At what strain along [11-20] under uniaxial stress does RuMo (WC type) reach a transverse strain of -0.648 %, to within 0.060 %? Calculations with PBEsol in CP2K 2026.2 can settle this. You can't pick an arbitrary value here. Runs are possible only at -2, -1, +1 and +2 %.

I started at -1 %, which gives 0.316 %. At this point the result is too high. The physics helps here: a crystal that is stretched in one direction usually shrinks across it. So +2 % is the sensible next step, and it returns -0.666 %. The result is within the tolerance around the target, which ends the search after two runs. For exactly -0.648 %, interpolation between the runs gives about +1.95 %.